**Determination of the biaxial strain in the (010) plane that gives ZnPbS2 (Cm) the required effective hole mass**

The biaxial strain in the (010) plane is varied until the effective hole mass of ZnPbS2 (Cm) equals 0.38 mₑ to within 0.01 mₑ. Each run is a calculation with PBEsol in Quantum ESPRESSO. The set of admissible settings is restricted to -1.5, -0.75, 0, +0.75 and +1.5 %.

Starting at +0.75 %, the value obtained is 0.46 mₑ. The value exceeds the target, but one run alone does not indicate the direction of change. A second calculation at +1.5 % gives 0.50 mₑ. A straight line through the last two runs reaches the target at about −0.75 %. The nearest available setting is −0.75 %, which gives 0.41 mₑ. A linear estimate based on the last two results places the target near −1.50 %. The run is made at the closest available setting, −1.5 %, and yields 0.38 mₑ. As this lies within the tolerance, the search terminates here.

For reference, all runs described above are summarised below in chronological order.

<table>
<tr><th>strain (%)</th><th>hole mass (mₑ)</th></tr>
<tr><td>0.75</td><td>0.46</td></tr>
<tr><td>1.5</td><td>0.50</td></tr>
<tr><td>−0.75</td><td>0.41</td></tr>
<tr><td>−1.5</td><td>0.38</td></tr>
</table>